Finding a crystal with a chosen density of states near the Fermi level among films that contain copper

The question is which of 13 films that contain copper has a density of states near the Fermi level of 0.674 states/eV per atom, within 0.030 states/eV per atom. I calculate the density of states near the Fermi level for one candidate at a time with AM05 in SIESTA.

Earlier calculations give the following mean nearest-neighbour distance for the candidates.

| candidate | crystal structure | film | mean nearest-neighbour distance (Å) |
|---|---|---|---|
| CuO(101) | – | 8 Å, O at the surface | 1.8650 |
| InCu2Sb(11-20) | P-6m2 | 8.4 Å | 2.5805 |
| Cu3Sn(0001) | – | 8 Å, Sn at the surface | 2.6080 |
| InCu6Sn(0001) | – | 8 Å, In at the surface | 2.5917 |
| CuAuSn(001) | – | 13 Å, Sn at the surface | 2.6954 |
| AlCu6Sn(0001) | – | 8 Å, Al at the surface | 2.5802 |
| Ni2Cu5Pt7(11-20) | – | 10 Å, Ni at the surface | 2.5379 |
| Co2Cu5Pt7(11-20) | – | 10 Å, Co at the surface | 2.5509 |
| NiCu3(111) | Cu3Au type | 8.2 Å | 2.4597 |
| Cu3Pt(111) | Cu3Au type | 10.6 Å | 2.5640 |
| NiCu2Sn(010) | P2_1/m | 4.3 Å | 2.5121 |
| NiCuSb2(10-10) | P-3m1 | 7.0 Å | 2.5093 |
| InCoCuAu(110) | F-43m | 4.3 Å | 2.5865 |

In earlier results for films that contain copper, the ones with a larger mean nearest-neighbour distance have mostly shown a lower density of states near the Fermi level. This guides which candidate I try next.

I begin with CuAuSn(001) and obtain a density of states near the Fermi level of 0.344 states/eV per atom. The value is below the target. I move to NiCu3(111), whose mean nearest-neighbour distance is smaller (2.4597 Å), and obtain 0.510 states/eV per atom. Too low. The next candidate has a smaller mean nearest-neighbour distance: CuO(101) (1.8650 Å). The result is 0.668 states/eV per atom. That matches the target of 0.674 states/eV per atom within the tolerance, and I stop after three runs.